# Uniaxial stress of Ba3HfSn2O9 (P4/mmm) as a function of strain along [110] under uniaxial stress

For Ba3HfSn2O9 (P4/mmm), which strain along [110] under uniaxial stress gives a uniaxial stress of -2.51 GPa? Within 0.20 GPa is close enough. Calculations with PBEsol in VASP will tell. We can only run the calculations at -1, -0.5, +0.5 and +1 %.

Run one, at -0.5 %, returns -1.22 GPa.

The current value is too high. It is known that more stretching needs more tensile stress. This points towards -1 %, which gives -2.47 GPa.

That is close enough to -2.51 GPa. The search stops after two runs.